The target is a volume per atom of 11.59 Å³, with a tolerance of 0.30 Å³. There are 14 crystals that contain germanium to choose from. Each volume per atom comes from a SevenNet-0 calculation in SevenNet.

The mean atomic masses of all candidates are known in advance. They are shown below.

| candidate | mean atomic mass (u) |
|---|---|
| ZnGeAs2 (R3m) | 71.96 |
| SiGe2SnO8 (P-1) | 35.00 |
| V5W3Ge (Fmm2) | 97.65 |
| TiCoGe (P31m) | 59.81 |
| Ni8Si3Ge5 (Pm) | 57.31 |
| Ni2SiGe (P2_1/m) | 54.53 |
| TiGe (I-4m2) | 60.25 |
| HfGe5N8 (F-43m) | 46.69 |
| Lu2SiGeO7 (Pm) | 51.15 |
| Si3GeO8 (R3m) | 23.74 |
| Ir3Ge (I4/mcm) | 162.32 |
| Hf2TiGeO8 (P2/m) | 50.46 |
| VSiGe (I4mm) | 50.55 |
| Sr2CrGeO6 (Fm-3m) | 39.59 |

The choice of candidate relies on earlier results for crystals that contain germanium. In those results, the volume per atom is mostly larger where the mean atomic mass is higher.

1. Candidate one is Ir3Ge. Its calculated volume per atom is 14.50 Å³.
2. The value exceeds the target. The search moves to a lower mean atomic mass. V5W3Ge has 97.65 u and gives 14.40 Å³.
3. This is too high. So a crystal with a lower mean atomic mass is next: ZnGeAs2, with 71.96 u. It gives 23.74 Å³.
4. This goes against the rule of thumb. ZnGeAs2 moved the result away from the target. Factors other than the mean atomic mass play a part. As the value is too high, the search moved to a lower mean atomic mass, taking SiGe2SnO8 (35.00 u). The outcome was 9.96 Å³.
5. By a straight line through the last two results, the target lies near a mean atomic mass of 39.37 u. The next candidate is Sr2CrGeO6, with 39.59 u. It gives 11.65 Å³.

This crystal reaches 11.59 Å³ within the tolerance. The search stops here.